At which biaxial strain in the (010) plane does the strain normal to the plane of ZnCdSeS (Cm) reach −1.9 %, within 0.2 %? This is answered with PET-MAD-S 1.6+D3(BJ) calculations in UPET. The available settings are -3, -1.5, +1.5 and +3 %. Runs at other values are not possible.

At −3 % the result is 3.4 %. The value so far is too high. Since a crystal that is stretched in a plane usually gets thinner across it, the next setting should lie on the side that corrects this, so the next run uses −1.5 %. It gives 1.6 %. Drawing a straight line through the last two points puts the target near +1.4 %. We run at +1.5 %, the closest setting, and get −1.4 %. That moved toward the target without reaching it. Going further, to +3 %, gives −2.6 %. The best that the available settings offer is +1.5 %, with −1.4 %, and that is still outside the tolerance. The target −1.9 % lies between the results for the neighbouring settings +1.5 % and +3 %. A straight line through those two results crosses the target at about +2.1 %.